To find the pressure at which CoSi2 (fluorite) has a maximum zone-centre phonon frequency without LO shift of 359 cm⁻¹ (within 1 cm⁻¹), calculations were run with PBEsol using VASP. Within this data set, results can only be looked up at 0, 1.5, 3 and 4.5 GPa.

The search starts at 0 GPa, where the result is 344 cm⁻¹. The first run used a setting at one end of the available range, and its value came out too low. Only settings on one side of it remain, so the next run uses 3 GPa. It gives 354 cm⁻¹.

A straight line through the last two runs reaches the target at about 4.5 GPa. The nearest available setting is 4.5 GPa, which gives 359 cm⁻¹. This is within the tolerance, and the search ends after three runs.